A longitudinal speed of sound of 5.3 km/s, within 0.1 km/s, is the target for a search among 10 crystals that contain hafnium. The calculations use PET-OMat-S in UPET, one candidate after another.

Each candidate's volume per atom, as found in earlier calculations, appears in the table below.

| candidate | structure | volume per atom (Å³) |
|---|---|---|
| HfTiS4 | Pc | 18.7 |
| HfTi4N5 | Immm | 10.1 |
| Zr2HfCN2 | P3m1 | 12.3 |
| Hf2TiNb2C2N3 | Imm2 | 11.3 |
| Hf5Ti3C4 | P3m1 | 14.9 |
| Hf3Ge3N8 | C2 | 12.8 |
| HfSiC2 | P3m1 | 13.3 |
| ZrHf3N4 | Cmmm | 11.8 |
| ZrHfTi2Si8 | C222 | 15.4 |
| Cs2HfPCl | P-6m2 | 39.9 |

For crystals that contain hafnium, earlier results link a larger volume per atom to a lower longitudinal speed of sound in most cases. The choice of the next candidate follows this trend.

First comes Zr2HfCN2. Its longitudinal speed of sound is 6.9 km/s. The value is too high. With a larger volume per atom of 18.7 Å³, HfTiS4 is next and gives 5.3 km/s. HfTiS4 meets the target with 5.3 km/s, after two runs.